The aim is to find the thickness of a film with (10-11) faces that brings the mean nearest-neighbour distance of LaAu2 (P6/mmm) to 2.884 Å, within 0.002 Å. We answer this with r2SCAN in VASP. The available settings are limited to 5.4, 8.1, 10.8 and 13.5 Å.

The first run, at 10.8 Å, gives 2.877 Å. The value falls short of the target. To find the direction, we run a second calculation at 5.4 Å, which gives 2.846 Å. Reversing direction, we calculate at 13.5 Å and find 2.884 Å. The result meets the target of 2.884 Å within the tolerance, so the search stops after three runs.